This section looks for the thickness of a film with (010) faces that gives CdSiN2 (Pna2_1) an electron affinity of 4.372 eV, within 0.004 eV. All runs use LDA in CP2K. Calculations are available only at 6.7, 10, 13.3 and 16.7 Å.

The search starts at 10 Å. The result is 4.428 eV.

The result is too high. A single run cannot show the direction. The next run is at 16.7 Å, and it gives 4.374 eV.

This value is close enough to the target. The search is complete.